Target: a mean nearest-neighbour distance of 2.3194 Å for CoSi2 (fluorite), within 0.0020 Å. The setting to vary is the pressure. All runs use PBE in CP2K 2026.2. The search is limited to 0, 2, 4 and 8 GPa. Runs cannot be made at any other setting.

At 4 GPa, the first calculation gives 2.3039 Å. So far the result is too low. Since pressure usually brings the atoms closer together, the search moves to 0 GPa. That run gives 2.3204 Å. This lies within the tolerance. The search took two runs. Between the runs, interpolation places exactly 2.3194 Å at roughly 0.24 GPa.